The volume per atom of La2Si2O7 (P2_1/m) as a function of biaxial strain in the (001) plane

The target is a volume per atom of 14.825 Å³ for La2Si2O7 (P2_1/m), within 0.010 Å³. We calculate with PBEsol in Quantum ESPRESSO to locate the biaxial strain in the (001) plane that gives it. Runs are available at 0, +0.5, +1 and +1.5 % and at no other setting.

A first calculation at 0 % gives 14.647 Å³.
The value so far is too low. Since stretching a crystal usually gives it more volume, the search moves to +0.5 %, which gives 14.732 Å³.
A straight line through the two latest points meets the target near +1.05 %. At +1 %, the closest available setting, we obtain 14.819 Å³.
This falls inside the tolerance, and no further run is needed.